# Adjusting the biaxial strain in the (0001) plane to set the band gap of MoTeSe (P6_3mc)

The task here is to find the biaxial strain in the (0001) plane at which the band gap of MoTeSe (P6_3mc) comes to 0.50 eV, within 0.01 eV. We answer it by calculation with LDA in CP2K. We are restricted to the settings -1.6, -0.8, 0, +0.8 and +1.6 %, since these are the only ones for which calculations can be run.

Starting at +0.8 %, we find 0.53 eV. The value is too high. Since one run alone does not show which way to go, we make a second at +1.6 %, which gives 0.50 eV. This lies within the tolerance of the target, so the search ends after two runs.